Which of 8 crystals that contain gallium has an effective electron mass of 0.18 mₑ, within 0.01 mₑ? Calculations with r2SCAN in VASP 6.6.1 are run for one candidate at a time.

Previous calculations have determined the band gap of all candidates. The table gives these results.

| candidate | structure | band gap (eV) |
|---|---|---|
| YAl2Ga3N6 | P-4m2 | 2.1 |
| ScGaO3 | R32 | 4.5 |
| Ga3InTl4Se8 | P-42m | 0.9 |
| Al5GaSb2As4 | Cm | 1.4 |
| Ga4InAs5 | I-4m2 | 0.6 |
| Sc4Ga3N7 | C2/m | 1.0 |
| Al2GaIn5Sb2P6 | Fmm2 | 0.7 |
| AlGa3As3P | Amm2 | 1.4 |

In crystals that contain gallium, the effective electron mass has mostly increased with the band gap in earlier results. The search relies on this tendency when choosing candidates.

The calculation begins with Sc4Ga3N7 and yields 0.47 mₑ. The value exceeds the target, so the search moves to a smaller band gap. The next candidate, Ga4InAs5, has 0.6 eV. It yields 0.04 mₑ. Fitting a straight line through the last two results points to a band gap of about 0.7 eV. Al2GaIn5Sb2P6 is the closest candidate left, at 0.7 eV, and gives 0.10 mₑ. Since the result is too low, a candidate with a larger band gap is chosen. Ga3InTl4Se8 has a band gap of 0.9 eV and gives 0.38 mₑ. The search ends without a match. The results so far and the rule that guided the search put the band gap of the wanted crystal between 0.7 eV and 0.9 eV. None of the untried candidates falls in that range. The closest result was that of Al2GaIn5Sb2P6, at 0.10 mₑ.